Task: find the strain along [100] under uniaxial stress at which the minimum direct gap of Ga2InAsP2 (Imm2) reaches 0.628 eV, within 0.007 eV. Calculations use PBEsol in the unnamed plane-wave code. No settings other than -2.4, -1.6, -0.8 and 0 % can be run.

The initial calculation is made at 0 % and returns 0.675 eV. With −1.6 %, the next run gives 0.615 eV. This follows from the first run, which used the outermost setting and returned a value that was too high, so only one side of the range was left to search.

Since the target falls between the values at −1.6 % and 0 %, −0.8 % is run next. Result: 0.649 eV. No available setting meets the target. Settings −1.6 % and −0.8 % are adjacent and bracket 0.628 eV, yet both miss it by more than the tolerance. Closest result: −1.6 %, with 0.615 eV. A straight line between the two results crosses the target near −1.29 %.